Which pressure brings Mg3GeO4 (Cm) to the set lattice parameter b

For Mg3GeO4 (Cm), the pressure is varied until the lattice parameter b is 4.22 Å within 0.01 Å. Each run is a rev-vdW-DF2 calculation in VASP 6.6.1. Runs are possible only at 0, 3, 6 and 9 GPa.

A first calculation at 9 GPa yields 4.15 Å. Pressure usually shortens the lattice parameters. With the current value too low, that points to 6 GPa, which gives 4.17 Å. Drawing a straight line through the last two results puts the target near -1.5 GPa. Next run at 0 GPa, the nearest available, gives 4.22 Å. This is within the tolerance, so the search ends.